**Finding the pressure that gives ZrHf2O6 (Immm) the density I want**

To find the pressure at which ZrHf2O6 (Immm) has a density of 9.48 g/cm³ (within 0.02 g/cm³), I ran a series of r2SCAN calculations with VASP. The choice is restricted to 0, 3, 6 and 9 GPa, since those are the only settings at which runs can be made.

Starting at 6 GPa, the calculation yields 9.54 g/cm³. At this point the result is too high. We know that pressure raises the density, so the search moves to 0 GPa, and that run gives 9.34 g/cm³.

A linear estimate from the last two results points to roughly 4.2 GPa. Running at 3 GPa, the nearest setting to that, gives 9.44 g/cm³. The search ends without a match. Between 3 GPa and 6 GPa, two adjacent settings, the result passes through 9.48 g/cm³, but neither falls within the tolerance. The nearer of the two is 3 GPa, giving 9.44 g/cm³, and a linear estimate places the target near 4.2 GPa.